## Crystals of space group C2/m that contain sulfur: search by Debye temperature

Among 12 crystals of space group C2/m that contain sulfur, we look for a Debye temperature of 304.6 K, within 5.0 K. One candidate at a time, PET-OMat-S calculations in UPET 0.3.1 give the Debye temperature.

For each candidate, we already know the volume per atom from previous calculations. The table collects these values.

| candidate | volume per atom (Å³) |
|---|---|
| Sn6Te3Se2S | 29.708 |
| Pb6Te3Se2S | 32.130 |
| Cs3La2LuS6 | 31.406 |
| MnPtS2 | 18.101 |
| CoNi2Sn2S2 | 16.324 |
| Ge6Te3Se2S | 24.467 |
| TaPb2BiS6 | 25.419 |
| Pb4TeSeS2 | 29.754 |
| Pt2WSnS8 | 22.234 |
| Cs3LaLu2S6 | 29.763 |
| Na2GePbS4 | 22.496 |
| MgMnS2 | 17.819 |

We choose candidates using a trend from earlier results for crystals of space group C2/m that contain sulfur: where the volume per atom is larger, the Debye temperature is mostly lower.

First comes Pb4TeSeS2, with a result of 181.1 K. The result is too low. Next comes MnPtS2, whose volume per atom is smaller at 18.101 Å³, and it yields 213.1 K. Too low, so we pick CoNi2Sn2S2, with a smaller volume per atom of 16.324 Å³, and get 307.7 K. This crystal matches the target of 304.6 K, and the search ends.